The question addressed here is which biaxial strain in the (010) plane yields an in-plane stress of -1.1 GPa for SnSiO4 (C2), within 0.1 GPa. It is answered by MACE-MPA-0+D3(BJ) calculations in MACE 0.3.16. Only the settings -2.4, -1.2, +1.2 and +2.4 % could be sampled in the runs.

At +2.4 %, a value of 1.8 GPa is obtained. It is known that more stretching needs more tensile stress. With the value so far too high, -1.2 % was therefore calculated next, giving -0.7 GPa. The target has not yet been reached in the direction taken, and the search is continued at -2.4 %, where -1.4 GPa is obtained. Between the neighbouring settings -2.4 % and -1.2 %, the calculated values enclose the target of -1.1 GPa, yet neither is close enough to it. Of the two, -2.4 % is closer, giving -1.4 GPa. The target is estimated by linear interpolation to be reached near -1.9 %.